You want to know what biaxial strain in the (11-20) plane brings the density of ZrRuC (P-62m) to 8.992 g/cm³, give or take 0.020 g/cm³. I find out with PBE in VASP. Keep in mind that the setup allows -2.4, -1.2, 0, +1.2 and +2.4 % and nothing else.

My first run is at 0 %. It gives 8.873 g/cm³.

The value so far is too low. Since stretching a crystal usually lowers its density, I move to −2.4 %, which gives 9.110 g/cm³.

Going by a straight line through the last two points, the target lies at about −1.2 %. So I take −1.2 %, the nearest setting, which gives 8.997 g/cm³.

It falls within the tolerance, which ends the search after three runs.